The task: find, among 12 crystals of space group R-3c that contain oxygen, one with an elastic constant C13 of 37.56 GPa, to within 3.00 GPa. Each candidate is calculated separately with PET-MAD-S 1.6 in UPET.

From earlier calculations, the volume per atom of each candidate is known:

```
candidate,volume per atom (Å³)
SeO3,9.4
TeO3,11.6
WO3,13.3
MgSiO3,10.5
Sr3Mo2O9,13.2
Al2O3,8.5
MgGeO3,10.9
SO3,7.6
Sr3Te2O9,13.7
Ga2O3,9.7
Sc2O3,11.7
In2O3,12.7
```

In crystals of space group R-3c that contain oxygen, volume per atom and elastic constant C13 mostly move in opposite directions: a larger volume per atom goes with a lower elastic constant C13. Earlier results show this, and we use it here. We calculate MgGeO3 first. It gives 46.77 GPa. Above the target. Next candidate: TeO3, with a larger volume per atom of 11.6 Å³. Result: 90.20 GPa. TeO3 breaks the rule of thumb. Its result moved away from the target. Clearly volume per atom is not the only factor. We go on. Since the result is too high, we choose a crystal with a larger volume per atom. This is Sr3Te2O9, at 13.7 Å³. Its result is 33.55 GPa. From a straight line through the two most recent points, a volume per atom of about 13.6 Å³ is expected to meet the target. Among those left, WO3 (13.3 Å³) is nearest, and its result is 36.05 GPa. So the search ends with this crystal, close enough to 37.56 GPa.